We want to find the biaxial strain in the (10-10) plane at which InGaZnO4 (R3m) has a band gap of 1.263 eV, to within 0.007 eV, using PBEsol+D3 calculations in SIESTA 5.4.2. The geometries used here come from an earlier relaxation with HSE06. Calculations are available only at the following settings: 0, +0.5, +1 and +1.5 %.

A first calculation at 0 % yields 1.307 eV.

Starting at the limit of the range, the first run gave too high a value. The remaining settings all lie on one side of it. Of these, +0.5 % comes next. Its run gives 1.261 eV.

With that, the target is met within the tolerance, and the search ends.